### Worked example: finding the biaxial strain in the (0001) plane at which HfTeSe (P-6m2) reaches a chosen mean nearest-neighbour distance

In this exercise we ask at which biaxial strain in the (0001) plane the mean nearest-neighbour distance of HfTeSe (P-6m2) reaches 2.7918 Å, within 0.0006 Å. We answer it with rev-vdW-DF2 calculations in VASP. For this exercise, a calculation can be done at -1.5, -1, -0.5 and 0 %, but not in between or beyond these values.

The first run, at 0 %, gives 2.7992 Å.

So far the result is too high. Here it helps that stretching a crystal usually moves its atoms apart. Following that, we move to -1 %, which gives 2.7917 Å.

The result falls within the tolerance, so the search is finished after two runs.